Finding the strain along [1-100] under uniaxial stress that gives ZrHfC2 (R-3m) a desired mean nearest-neighbour distance

We want to find the strain along [1-100] under uniaxial stress at which ZrHfC2 (R-3m) has a mean nearest-neighbour distance of 2.2918 Å, to within 0.0020 Å, using PET-OMat-S calculations in UPET. Calculations are available only at the following settings: -3.6, -2.4, -1.2 and 0 %.

Starting at 0 %, the result is 2.3326 Å. With the result too high, we can rely on a simple physical fact: stretching a crystal usually moves its atoms apart. The setting that this suggests next is -2.4 %, and it gives 2.3041 Å. The last two runs, joined by a straight line, suggest about -3.4 %. We therefore try -3.6 %, the nearest available setting, which gives 2.2906 Å. The result lies within the tolerance of the target value, so no further runs are needed.

To summarise the procedure, the runs are set out below in the order in which they were carried out.

```json
[
  {"strain (%)": 0, "mean nearest-neighbour distance (Å)": 2.3326},
  {"strain (%)": -2.4, "mean nearest-neighbour distance (Å)": 2.3041},
  {"strain (%)": -3.6, "mean nearest-neighbour distance (Å)": 2.2906}
]
```